**Adjusting biaxial strain in the (110) plane to reach a target mean nearest-neighbour distance in Au2Pb (cubic Laves)**

Target: a mean nearest-neighbour distance of 2.9753 Å for Au2Pb (cubic Laves), within 0.0020 Å. Setting varied: biaxial strain in the (110) plane. Method: r2SCAN in VASP 6.6.1. For this question, the choice is limited to 0, +1.2, +2.4 and +3.6 %, since those are the only settings at which runs are possible.

The first run, at 0 %, gives 3.0088 Å.

Starting from an extreme setting, the first result was too high. Settings on that side are exhausted by definition, so we move inward to +2.4 %. The result there is 2.9745 Å.

That result is close enough to the target, and the search ends.